We search 9 crystals that contain calcium for a volume per atom of 21.24 Å³, within 0.80 Å³, calculating one candidate at a time with PBE in GPAW.

Below we list the mean atomic mass of the candidates, known beforehand.

| candidate | mean atomic mass (u) |
|---|---|
| CaMn3Te4 (P-3m1) | 89.4 |
| CaMnSi (P4/nmm) | 41.0 |
| CaCuO2 (P4/mmm) | 33.9 |
| CaZrIr6Si4 (P6/mmm) | 116.4 |
| Ca2InGe (Fmmm) | 66.9 |
| Cs2CaZnBr6 (Fm-3m) | 85.1 |
| Ca2TiNbO6 (P4/mmm) | 31.7 |
| CaZrTe3 (P6_3/mmc) | 102.8 |
| Ca3AsN (Pm-3m) | 41.8 |

Among crystals that contain calcium, a higher mean atomic mass mostly goes with a larger volume per atom, according to earlier results. This guides our next pick.

For Ca2TiNbO6, our first candidate, the volume per atom is 12.39 Å³.

Since the value lies below the target, we move to a higher mean atomic mass and take Ca2InGe, at 66.9 u. It yields 26.08 Å³.

That is too high, so we turn to a crystal with a lower mean atomic mass: Ca3AsN, with 41.8 u. It gives 21.72 Å³.

This is the crystal we are looking for, so the search stops here.